Calculations with SevenNet-0+D3(BJ) in SevenNet 0.13.0 are used to find the strain along [0001] under uniaxial stress at which the mean nearest-neighbour distance of MgSnN2 (R3m) is 2.0602 Å, within 0.0006 Å. The set of settings at which runs are possible is limited to 0, +1, +2 and +3 %.

A first calculation at 0 % gives 2.0548 Å.

The current value is too low. It is known that stretching a crystal usually moves its atoms apart. The search therefore moves to +2 %, which yields 2.0640 Å.

The straight line through the two most recent results meets the target at roughly +1.2 %. At +1 %, the nearest setting that can be used, the calculation gives 2.0603 Å.

This value meets the target of 2.0602 Å within the tolerance, and no further run is needed.